The biaxial strain in the (001) plane is varied until the density of AlGa6SbAs6 (Cm), calculated with PBEsol in GPAW, lies within 0.010 g/cm³ of 5.116 g/cm³. Calculations are available only at -1.6, -0.8, 0, +0.8 and +1.6 %.

At 0 %, the first run gives 5.067 g/cm³. −1.6 % comes next and gives 5.169 g/cm³. It was chosen because the value so far is too low and stretching a crystal usually lowers its density. The last two runs, joined by a straight line, point to about −0.77 %. At −0.8 %, the nearest available setting, the value is 5.118 g/cm³. The result is within the tolerance, and no further run is needed.

The complete set of runs, in chronological order, is given in the table.

```
strain (%)  density (g/cm³)
0                     5.067
−1.6                  5.169
−0.8                  5.118
```